The target is a minimum direct gap of 0.7 eV, within 0.1 eV, among 11 films with (11-20) faces that contain selenium. We evaluate the candidates singly with PBEsol in VASP. The following table collects the mean nearest-neighbour distance of the candidates, taken from earlier calculations.

| candidate | crystal structure | film | mean nearest-neighbour distance (Å) |
|---|---|---|---|
| NaInSe2(11-20) | R-3m | 4.0 Å | 2.67 |
| MgZnSeS(11-20) | P3m1 | 8.0 Å | 2.36 |
| GeSnTeSe(11-20) | R3m | 8.4 Å | 2.68 |
| Zn2TeSe(11-20) | P3m1 | 8.3 Å | 2.45 |
| MgCd2Te2Se(11-20) | P3m1 | 4.5 Å | 2.63 |
| Cd2Pb3Te4Se(11-20) | R-3m | 8.8 Å | 2.85 |
| ZnHgSeS(11-20) | P3m1 | 6.0 Å | 2.38 |
| MgCdSeS(11-20) | R3m | 6.2 Å | 2.46 |
| Zn4SeS3(11-20) | P3m1 | 7.7 Å | 2.28 |
| Zn4CdTe2Se3(11-20) | R3m | 6.2 Å | 2.48 |
| MgZn2Se3(11-20) | P3m1 | 4.1 Å | 2.39 |

The choice follows a trend in earlier results for films with (11-20) faces that contain selenium: a larger mean nearest-neighbour distance usually comes with a smaller minimum direct gap.

Our first calculation, on MgZn2Se3(11-20), returns 2.5 eV. Too high. The next candidate, Cd2Pb3Te4Se(11-20), has a larger mean nearest-neighbour distance (2.85 Å) and yields 0.7 eV. The search therefore ends with this crystal after two runs.